### Finding the strain along [001] under uniaxial stress that gives Ca3SbN (Pm-3m) the wanted band gap

We want the strain along [001] under uniaxial stress that brings the band gap of Ca3SbN (Pm-3m) to 0.359 eV, allowing 0.005 eV either way. Calculations with PBE in VASP 6.6.1 settle this. Calculations are only available at the following settings: 0, +1.2, +2.4 and +3.6 %.

At +3.6 %, the first run gives 0.285 eV.

A first run at the outermost setting gave a value that was too low. The only way to go from there is toward the other end, so we tried +1.2 % next and got 0.362 eV.

That is within the tolerance, so the search stops here.

An interpolation between the runs suggests that exactly 0.359 eV corresponds to about +1.29 %.